# Hf4CN2 (I-4m2): finding the right biaxial strain in the (100) plane for a target density

So for Hf4CN2 (I-4m2), we're looking for the biaxial strain in the (100) plane where the density comes out at 13.74 g/cm³, within 0.02 g/cm³. The runs are PBEsol, done in VASP 6.6.1. The choices are -2.4, -1.6, -0.8 and 0 %. Those are the only settings we can run.

We start at 0 %. That gives 13.50 g/cm³. The last value was too low. We know stretching a crystal usually lowers its density. That tells us the side to search. -0.8 % is next, and it gives 13.62 g/cm³. Put a straight line through those two points. The target sits at roughly -1.60 %. We run -1.6 %, the nearest setting, and get 13.75 g/cm³. That is inside the tolerance. We end the search after three runs.